# Crystals that contain indium screened for a target mean nearest-neighbour distance

We look for a crystal with a mean nearest-neighbour distance of 2.8693 Å, within 0.0300 Å, among 11 crystals that contain indium. Candidates are calculated one at a time with PBEsol+D3(BJ), using VASP. Below is a table of the candidates and their known mean atomic mass.

| candidate | mean atomic mass (u) |
|---|---|
| InSe (rock salt) | 97 |
| Al2In2SbAs3 (Pm) | 79 |
| LaInN2 (P4/mmm) | 70 |
| ZnIn2GeO6 (P-6m2) | 46 |
| InSe (P6_3/mmc) | 97 |
| AlInAs2 (P-4m2) | 73 |
| Al5InN6 (P31m) | 28 |
| ZnIn2SiO6 (P-6m2) | 42 |
| In3AgP2Te2 (P-4m2) | 96 |
| AlInAsP (R3m) | 62 |
| In2AsP (P3m1) | 84 |

For crystals that contain indium, earlier results indicate that the mean nearest-neighbour distance is mostly larger where the mean atomic mass is higher. The choice of candidates follows this trend.

The first candidate is In2AsP, and its mean nearest-neighbour distance comes out at 2.5488 Å.

Since the value is too low, the next choice is InSe (rock salt), with a higher mean atomic mass of 97 u. The result is 2.8686 Å.

With this result, the search for a crystal near 2.8693 Å is complete.